Candidates come from a set of 12 films that contain titanium, and PBE calculations in GPAW give the density of states near the Fermi level of each in turn until one reaches 1.052 states/eV per atom, within 0.040 states/eV per atom. From earlier calculations, the mean nearest-neighbour distance of every candidate is already known:

```
candidate       crystal structure                    film  mean nearest-neighbour distance (Å)
TiAl4(100)                   C2/m                   3.6 Å                                2.783
HfTiRu2(110)                    –  9 Å, Ti at the surface                                2.643
ZrTiC2(110)                P4/mmm                   9.1 Å                                2.192
Ti5Te4(001)                  I4/m                   5.6 Å                                2.717
Ti3Sn(001)                   Cmcm                   9.5 Å                                2.792
Ti3CN2(10-10)               P-3m1                  10.5 Å                                2.024
Ti4PdSi(11-20)              P-6m2                   6.7 Å                                2.560
TiAl4Cu(100)               P4/nmm                   8.1 Å                                2.527
TiMoSi2(100)                    –  8 Å, Ti at the surface                                2.449
HfTiSi2(010)               P2_1/m                   3.7 Å                                2.547
TiNbSi2(100)                 Immm                   7.2 Å                                2.575
TiSiGe(100)                  Fdd2                   4.9 Å                                2.378
```

The choice follows a trend in earlier results for films that contain titanium: where the mean nearest-neighbour distance is larger, the density of states near the Fermi level is mostly higher as well.

For the first candidate, TiSiGe(100), the calculation yields a density of states near the Fermi level of 0.497 states/eV per atom.

The result lies below the target. We move to a larger mean nearest-neighbour distance and take Ti5Te4(001) (2.717 Å), which yields 1.004 states/eV per atom.

We next calculate TiAl4(100), whose mean nearest-neighbour distance of 2.783 Å lies nearest to the estimate of about 2.749 Å from a straight line through the last two results. It gives 1.053 states/eV per atom.

TiAl4(100) meets the target with 1.053 states/eV per atom, after three runs.